Which of 13 crystals that contain boron has a minimum direct gap of 4.51 eV, within 0.20 eV? We calculate the minimum direct gap one candidate at a time with LDA in FLEUR. Structural relaxation was done separately, with r2SCAN+rVV10.

For guidance, the known mean atomic mass of every candidate is listed here.

```
candidate    structure  mean atomic mass (u)
BN                 R3m                    12
AlB2N3              Cm                    15
InB2N3            Fmm2                    30
GaBN2             P3m1                    27
BAs        zinc blende                    43
BP                 R3m                    21
BS                R-3m                    21
GaBAsP             R3m                    47
BN         zinc blende                    12
B2PN             P-6m2                    17
BN                Fmm2                    12
BP            P6_3/mmc                    21
BN               P-6m2                    12
```

Guiding the search is a trend seen earlier in crystals that contain boron, whose members with a higher mean atomic mass mostly show a smaller minimum direct gap.

1. Starting from BAs, the calculated minimum direct gap is 3.25 eV.
2. Too low. Moving to a lower mean atomic mass, we try InB2N3 (30 u) and get 2.89 eV.
3. The result of InB2N3 moved away from the target, against the rule of thumb, so mean atomic mass is not all that counts. The search continues. With the result too low, we turn to BP (R3m), which has a lower mean atomic mass (21 u). Result: 0.80 eV.
4. The rule of thumb fails for BP (R3m), whose result moved away from the target. Mean atomic mass is not everything, so we keep going. Since the result falls short, the next pick has a lower mean atomic mass: BN (R3m) at 12 u, yielding 4.56 eV.

With this result, the crystal that was looked for is found after four runs.